## CdS (zinc blende): setting the density by way of the pressure

The question here is at which pressure the density of CdS (zinc blende) reaches 5.16 g/cm³, within 0.03 g/cm³, and we answer it with PBE calculations in VASP 6.6.1. Now, runs can be done at 0, 2, 4 and 8 GPa, but not at any other setting.

Beginning at 0 GPa, the result is 4.60 g/cm³. The value so far is too low, and since pressure raises the density, the next setting to try is 4 GPa, which gives 4.90 g/cm³. A straight line through the last two runs reaches the target at about 7.5 GPa. The nearest setting we can use is 8 GPa, and it gives 5.15 g/cm³. That result is within the tolerance, and the search ends.